## Search among films that contain gallium for a given surface energy

The question is which of 12 films that contain gallium reaches a surface energy of 0.57 J/m², with a tolerance of 0.05 J/m². Candidates are calculated individually with PBEsol in the unnamed plane-wave code.

The following values of the mean nearest-neighbour distance come from earlier calculations on the candidates.

```
candidate          crystal structure    film  mean nearest-neighbour distance (Å)
TiGa3(111)                Cu3Au type  11.4 Å                               2.6905
Al4GaSb5(11-20)                  R3m   6.5 Å                               2.6573
GaAlAs2(110)                   I-42d   6.0 Å                               2.4418
AlGa2InSb4(11-20)                R3m   4.4 Å                               2.6338
SrAlGaSe4(101)                P4/nbm   9.6 Å                               2.4500
AlGaInP3(010)                   Imm2   9.9 Å                               2.3808
ZnGaAgSe3(010)                    Cm   8.0 Å                               2.4079
Na2GaCoO4(010)                  C2/m   5.9 Å                               1.9711
Zn2GaNO2(100)                 Cmc2_1   4.8 Å                               1.8965
AlGa8Ni6(0001)                   R-3   9.7 Å                               2.3993
GaAlP2(11-20)                    R3m  11.6 Å                               2.3395
ScGaN2(10-10)                   R-3m   5.4 Å                               1.9255
```

The candidates are films that contain gallium. For such films that contain gallium, earlier results link a larger mean nearest-neighbour distance with a lower surface energy in most cases. The choice relies on this link. Starting with Al4GaSb5(11-20), the result is 0.64 J/m². The result is too high, so the next candidate has a larger mean nearest-neighbour distance: TiGa3(111), at 2.6905 Å. It gives 0.57 J/m². With this result the target of 0.57 J/m² is met, and the search stops after two runs.